### Searching among crystals of space group Pmmm for a given Debye temperature

We now seek, among 12 crystals of space group Pmmm, a crystal with a Debye temperature of 378 K, allowing 7 K. The Debye temperature is obtained with MACE-MPA-0 in MACE for one candidate after another.

The table below gives the mean atomic mass of each candidate, which is known beforehand.

\begin{tabular}{lr}
\hline
candidate & mean atomic mass (u) \\
\hline
MnPd2Pt2Ru3 & 120.1 \\
MnNi2Mo & 67.1 \\
HfTaSi2 & 103.9 \\
FeCoPt2 & 126.2 \\
Al8CoNi7 & 42.9 \\
Fe3Ni5Pt3Ir & 103.2 \\
MnFePd5Pt & 104.7 \\
MnNi2Pt & 91.9 \\
Mn2Ni4PdPt & 80.8 \\
CoPt3Si8 & 72.4 \\
Mn5Fe3Co4 & 56.5 \\
HfNb3O8 & 48.8 \\
\hline
\end{tabular}

The choice is guided by what earlier results show for crystals of space group Pmmm: a higher mean atomic mass usually comes with a lower Debye temperature.

Starting with HfNb3O8, we find a Debye temperature of 479 K. The result lies above the target. We therefore turn to a crystal with a higher mean atomic mass, namely Mn2Ni4PdPt (80.8 u), and obtain 407 K. A straight line through the last two results puts the target at a mean atomic mass of about 93.7 u. Of the remaining candidates, MnNi2Pt comes nearest, at 91.9 u, and it gives 372 K. Since the result is within the tolerance, the search has found its crystal.